**A search for a given density among crystals that contain chlorine**

The goal is a density of 2.7 g/cm³, within 0.1 g/cm³. There are 12 crystals that contain chlorine to choose from, and each is calculated with PBE in the unnamed code only when needed.

For every candidate, the mean atomic mass is already available:

```
candidate   structure  mean atomic mass (u)
Zr3Cl2           R-3c                  68.9
Cs2PbI2Cl2     I4/mmm                 114.0
Sr3Cl4          Pm-3m                  57.8
PtICl            P3m1                 119.1
SnCl            I-4m2                  77.1
WCl4F2            P-1                  51.9
LiCoCl3          P4mm                  34.4
AuRuCl4          Cmmm                  73.3
Sc2ICl         P4/mmm                  63.1
Na3Cl2           R-3c                  28.0
Sr2Cl3          P-3m1                  56.3
CaCl         wurtzite                  37.8
```

In earlier results for crystals that contain chlorine, crystals with a higher mean atomic mass mostly show a higher density. That is the rule used here to select candidates.

As a first candidate, Zr3Cl2 gives 5.7 g/cm³. With the value above the target, Na3Cl2 is chosen for its lower mean atomic mass of 28.0 u. It yields 1.6 g/cm³. The last two results, joined by a straight line, point to a mean atomic mass of about 39.0 u. Of those left, CaCl with 37.8 u is nearest. It yields 2.0 g/cm³. From a linear estimate based on the last two results, the target lies near a mean atomic mass of 55.0 u. We take Sr2Cl3 (56.3 u) and get 3.3 g/cm³. Next, a linear estimate from the last two results gives a mean atomic mass of about 47.8 u, so WCl4F2 (51.9 u) is calculated. It gives 2.7 g/cm³. That is close enough to 2.7 g/cm³: WCl4F2 gives 2.7 g/cm³, and five runs were needed.